The share of Hf replaced by Sn at which ZrHfS4 (P2/m) has a volume per atom of 22.27 Å³ (tolerance 0.03 Å³) is determined from a series of PBE+D3(BJ) calculations with VASP. Calculations are available only at 0, 25, 50, 75 and 100 %.

The first run, at 0 %, gives 21.65 Å³.
Run 1 was placed at a boundary setting and returned a value below the target. All remaining candidates lie on one side of it. The next run, at 25 %, returned 21.86 Å³.
By a linear estimate from the two latest runs, the target lies at about 74 %. The run is made at 75 %, the nearest possible setting, and gives 22.26 Å³.
The deviation from the target 22.27 Å³ is within the tolerance, so the search stops here.